Searching films that contain carbon for a target ionisation energy

r2SCAN+rVV10 calculations in VASP, one candidate at a time, are used to find which of 10 films that contain carbon has an ionisation energy of 4.60 eV to within 0.06 eV. Geometry relaxation was done separately, with PBEsol. The candidates and their band gaps, as found in earlier calculations, are as follows.

```
candidate              crystal structure                    film  band gap (eV)
MoSi3C4(11-20)                      P3m1                   6.2 Å          0.180
SiC(10-10)                     NiAs type                   5.0 Å          0.252
K3Ca3Se2C3O7F3(11-20)                  –  8 Å, Se at the surface          3.264
LiHC2O2(010)                         P-1                   4.7 Å          3.190
Sc2CS(11-20)                        P3m1                   5.6 Å          1.266
K3Ca3C3S2O7F3(11-20)                   –   8 Å, S at the surface          3.910
Al2CO(11-20)                       P-6m2                   5.2 Å          2.119
SnC(10-10)                      wurtzite        15.4 Å, H-capped          1.751
KCaCO3F(11-20)                         –   8 Å, O at the surface          4.560
Si6SnC(11-20)                        R3m                   3.7 Å          0.213
```

For films that contain carbon, earlier results link band gap and ionisation energy: where the band gap is larger, the ionisation energy is mostly higher as well. This sets the order of the search.

First candidate: Al2CO(11-20), ionisation energy 5.02 eV. Too high. Sc2CS(11-20), whose band gap is 1.266 eV, is smaller in band gap and gives 3.61 eV. A straight line through the last two results puts the target at a band gap of about 1.865 eV. Nearest remaining: SnC(10-10) (1.751 eV), which gives 4.61 eV. The result is close enough to 4.60 eV, and the search ends with this crystal.